Goal: which of 15 crystals of space group P3m1 that contain nitrogen has a mean nearest-neighbour distance of 2.2140 Å, within 0.0100 Å? Mean nearest-neighbour distance calculated one candidate at a time, with PBE in GPAW.

Mean atomic mass is already known for every candidate. Listed below.

| candidate | mean atomic mass (u) |
|---|---|
| HfTiSnN3 | 64.51 |
| Al2InN3 | 35.13 |
| ZrHfAlN3 | 56.45 |
| HfNbCN | 74.35 |
| Ta2VCN2 | 75.48 |
| TaVN2 | 64.98 |
| Ga2PN | 46.11 |
| ZrTaCN | 74.55 |
| CrRuN2 | 45.27 |
| ScAlInN3 | 38.13 |
| TaWN | 126.27 |
| Al3InN4 | 31.47 |
| ScAlN2 | 24.99 |
| HfMoN2 | 75.61 |
| Ru2Mo2CN3 | 56.01 |

Earlier results on crystals of space group P3m1 that contain nitrogen: mean atomic mass and mean nearest-neighbour distance mostly rise together. A higher mean atomic mass usually means a larger mean nearest-neighbour distance. This guides which candidate to try.

1. First candidate: ScAlInN3. Mean nearest-neighbour distance: 2.1882 Å.
2. This is below the target, so a crystal with a higher mean atomic mass is next: Ga2PN, with 46.11 u. It gives 2.1099 Å.
3. Ga2PN does not follow the rule. Other factors besides mean atomic mass matter. Going on. Under target, so higher mean atomic mass next. Candidate TaVN2, mean atomic mass 64.98 u. Result: 1.9530 Å.
4. TaVN2 breaks the trend. Cannot rely on mean atomic mass alone. Search goes on. Under target, so higher mean atomic mass next. Candidate HfMoN2, mean atomic mass 75.61 u. Result: 2.2100 Å.

This is the one. We stop here.